Question: at which isotropic strain does the pressure of Ce (fcc) reach 9.5 GPa, within 0.5 GPa? Calculations with PBEsol in the unnamed code answer it. Runs are possible only at -4.66, -1.95, -0.61 and +0.86 %.

The first try uses -1.95 % and yields 3.2 GPa.

Because compressing the lattice raises the pressure, a value that is too low calls for a step toward -4.66 %. That run yields 9.5 GPa. The value falls within the tolerance. No further run is needed.